Suppose an electron affinity of 2.813 eV is required, within 0.100 eV. Which of 14 sheets that contain tin provides it? We calculate candidates one at a time, using VASP 6.6.1 with HSE06. Before these calculations, all structures were relaxed with a different method, PBEsol.

For each candidate, the band gap from earlier calculations is listed here.

```
candidate   band gap (eV)
ZrPtSn2S8           1.868
SnC                 1.999
Sn3Se2S4            1.784
ZrTiSn2S8           1.688
Hf2SnS6             1.901
GeSnSb4Se8          0.691
Hf2SnSe3S3          1.274
HfSn2Se6            1.098
ZrSnSe3S            0.443
Hf2PtSnS8           1.782
HfSnSeS3            0.859
Hf3SnS8             0.966
GeSn3C4             2.220
GeSn2Se4S2          1.184
```

For sheets that contain tin, a larger band gap mostly goes with a smaller electron affinity, as earlier results show. We use this to choose.

We begin with Hf2PtSnS8 and obtain 5.048 eV.

To bring the value down, GeSn3C4 is calculated (band gap 2.220 eV, larger): 2.784 eV.

Since this crystal meets the target, the search is complete after two runs.